The target is an elastic constant C11 of 344.97 GPa with a tolerance of 20.00 GPa, among 10 crystals that contain tantalum. Calculations use HSE06 in the unnamed plane-wave code, one candidate at a time. Each candidate's volume per atom is already available from earlier calculations, as shown here.

| candidate | volume per atom (Å³) |
|---|---|
| TaAlCu2 (P4/mmm) | 13.99 |
| Ta2IrW (Heusler) | 16.31 |
| TaMo2N3 (R32) | 10.14 |
| SrTaNiAs2 (I-4m2) | 20.68 |
| TaV2N3 (R32) | 9.17 |
| Rb2KTaNb2O9 (P3m1) | 13.30 |
| Ta2Ni (I4/mcm) | 15.45 |
| TaGe (rock salt) | 17.75 |
| Ta2Al3Pt (P6_3/mmc) | 15.37 |
| TaNbN (P4/nmm) | 12.96 |

Earlier calculations on crystals that contain tantalum show volumes per atom and elastic constants C11 mostly moving in opposite directions: a larger volume per atom tends to come with a lower elastic constant C11. The search relies on this.

The first calculation, for TaMo2N3, gives an elastic constant C11 of 659.24 GPa.

The last result is above the target, so Ta2Ni follows, whose volume per atom of 15.45 Å³ is larger. It yields 351.17 GPa.

This crystal is the one that was looked for, so the search ends after two runs.